## Selecting among crystals of space group P4/nmm that contain germanium a crystal with a prescribed elastic constant C12

From 12 crystals of space group P4/nmm that contain germanium, a crystal is to be identified whose elastic constant C12 is 197.17 GPa, within 3.00 GPa. The elastic constant C12 is obtained one candidate at a time from MACE-MPA-0 calculations in MACE. Earlier calculations give the following values of formation energy for the candidates.

```json
[
  {"candidate": "ZrNiGe2", "formation energy (eV/atom)": -0.593},
  {"candidate": "CaGeBP", "formation energy (eV/atom)": -0.320},
  {"candidate": "ZrPtGe2", "formation energy (eV/atom)": -0.651},
  {"candidate": "CoNiGe4", "formation energy (eV/atom)": -0.165},
  {"candidate": "CoPd2IrGe2", "formation energy (eV/atom)": -0.277},
  {"candidate": "ZrCoGe2", "formation energy (eV/atom)": -0.541},
  {"candidate": "PdMoGe", "formation energy (eV/atom)": -0.206},
  {"candidate": "TaNiGe", "formation energy (eV/atom)": -0.161},
  {"candidate": "BaIrGe", "formation energy (eV/atom)": -0.580},
  {"candidate": "PdIrGe", "formation energy (eV/atom)": -0.265},
  {"candidate": "TaRuGe", "formation energy (eV/atom)": -0.133},
  {"candidate": "TiNiGe", "formation energy (eV/atom)": -0.613}
]
```

The choice is guided by earlier results for crystals of space group P4/nmm that contain germanium: where the formation energy is higher, the elastic constant C12 is mostly higher as well. The first candidate is TiNiGe, whose elastic constant C12 comes out as 107.02 GPa. Since the value is too low, a candidate with a higher formation energy is chosen, namely PdMoGe (-0.206 eV/atom). The calculation gives 143.20 GPa. The result lies below the target. The next choice is therefore TaRuGe, whose formation energy of -0.133 eV/atom is higher. Its result is 198.83 GPa. As this agrees with the target value of 197.17 GPa within the tolerance, this crystal is the one sought.